Setting the lattice parameter c of ZrHf2TiO8 (Pmm2) by adjustment of the pressure

To find the pressure that brings the lattice parameter c of ZrHf2TiO8 (Pmm2) to 5.159 Å within 0.003 Å, a series of r2SCAN calculations was run in VASP. Calculations are, however, available only at 0, 1.5, 3 and 4.5 GPa, so the answer must be drawn from these settings alone.

We begin at 0 GPa, which gives 5.205 Å. It is known that pressure usually shortens the lattice parameters. As the result obtained so far is too high, the search moves accordingly to 3 GPa, where the value is 5.158 Å.

This agrees with the target of 5.159 Å to within the tolerance, and the search ends after two runs. The runs, interpolated, suggest that 5.159 Å itself corresponds to approximately 2.94 GPa.